**Looking through crystals that contain carbon to match a required maximum zone-centre phonon frequency without LO shift**

The task was to find which of 10 crystals that contain carbon had a maximum zone-centre phonon frequency without LO shift of 691.0 cm⁻¹, within 7.0 cm⁻¹. The maximum zone-centre phonon frequency without LO shift was calculated with PET-OMAD-S in UPET 0.3.1 for one candidate at a time. From earlier calculations, the mean nearest-neighbour distance of every candidate was already known. These values are listed below.

| candidate | mean nearest-neighbour distance (Å) |
|---|---|
| Si14GeC (P-42m) | 2.22 |
| Ca4CCl4 (I4/mmm) | 2.69 |
| Na2Mg2SeC (Pmm2) | 2.45 |
| HfTaC2 (P-6m2) | 2.24 |
| Si9C (R3m) | 2.21 |
| Nb4VC5 (R-3m) | 2.18 |
| TiTaNb2C4 (I-4m2) | 2.19 |
| Si3GeSnC3 (R3m) | 1.98 |
| GeSn2C (Pmn2_1) | 2.30 |
| HfTa2Nb2C5 (Cm) | 2.21 |

Among crystals that contain carbon, a larger mean nearest-neighbour distance had mostly come with a lower maximum zone-centre phonon frequency without LO shift in earlier results, so this trend was followed when picking candidates.

I started with TiTaNb2C4, which gave 650.0 cm⁻¹. Since the result was below the target, I moved to a smaller mean nearest-neighbour distance and took Nb4VC5 (2.18 Å). This gave 654.0 cm⁻¹. The value was too low. The next candidate therefore had a smaller mean nearest-neighbour distance: Si3GeSnC3, with 1.98 Å, which gave 810.1 cm⁻¹. After three runs, the search ended without a match. Based on the results so far and the rule that guided the search, the wanted crystal should have had a mean nearest-neighbour distance between 1.98 Å and 2.18 Å, but none of the untried candidates fell in that range. The closest result was that of Nb4VC5, at 654.0 cm⁻¹.